Among 8 crystals of two elements, we look for one with a longitudinal speed of sound of 7.2 km/s, within 0.2 km/s, calculating each candidate separately with AM05 in SIESTA 5.4.2.

Earlier calculations give the mean nearest-neighbour distance for every candidate, as shown in the table.

```
candidate    structure  mean nearest-neighbour distance (Å)
NbP             I4_1md                               2.5170
AlP        zinc blende                               2.3788
SrCd         CsCl type                               3.4451
NbAs            I4_1md                               2.6087
NbN             I4_1md                               2.2071
YSb          rock salt                               3.0621
ZrO2          P4_2/nmc                               2.0789
HgS        zinc blende                               2.5739
```

Within crystals of two elements, those with a larger mean nearest-neighbour distance have mostly shown a lower longitudinal speed of sound in earlier results, and this guides the search.

The first candidate is NbAs, and its longitudinal speed of sound comes out as 6.1 km/s. To bring the value up, the search moves to a smaller mean nearest-neighbour distance. With 2.3788 Å, AlP is chosen, and it gives 7.9 km/s. Next comes NbP, whose mean nearest-neighbour distance of 2.5170 Å is closest to the linear estimate of 2.4682 Å. Its result is 7.3 km/s. This crystal meets the target within the tolerance, which ends the search after three runs.